A screen of films that contain bismuth for a desired ionisation energy

The aim is to identify, among 11 films that contain bismuth, one with an ionisation energy of 3.4 eV within 0.2 eV, and to this end the candidates are calculated one at a time with PBEsol in GPAW. Previous calculations supply the mean nearest-neighbour distance of all candidates considered here, which are listed in the following table.

| candidate | crystal structure | film | mean nearest-neighbour distance (Å) |
|---|---|---|---|
| BiSbTeO2(101) | – | 8 Å, Sb at the surface | 2.3024 |
| Na3Bi(0001) | P6_3/mmc | 4.8 Å | 3.1003 |
| CsBiF6(11-20) | R-3 | 4.0 Å | 2.1317 |
| Na2LiBi(10-10) | – | 9 Å, Li at the surface | 2.8680 |
| AgBiS2(11-20) | R-3m | 8.3 Å | 2.3906 |
| BiSbTe2Se(010) | Cm | 8.5 Å | 2.7596 |
| NbVBi2O8(100) | I-4m2 | 3.7 Å | 1.8501 |
| CsNa2Bi(110) | Heusler | 11.5 Å | 3.3227 |
| Bi2TeO2(101) | – | 8 Å, Bi at the surface | 2.3498 |
| Bi2SeO2(101) | I4/mmm | 7.4 Å | 2.3087 |
| NaBiS2(11-20) | R-3m | 6.0 Å | 2.7576 |

The choice of candidates is guided by earlier results for films that contain bismuth, in which the ionisation energy is mostly lower where the mean nearest-neighbour distance is larger.

For the first candidate, CsBiF6(11-20), the result is 9.4 eV. With the value too high, the next choice is Na3Bi(0001), which has a larger mean nearest-neighbour distance of 3.1003 Å and gives 2.8 eV. Drawing a straight line through the two most recent results places the target near a mean nearest-neighbour distance of 3.0122 Å, so Na2LiBi(10-10), the closest of those left at 2.8680 Å, is calculated next and yields 3.4 eV. With this result, the crystal in question is identified as the one that was sought, after three runs in total.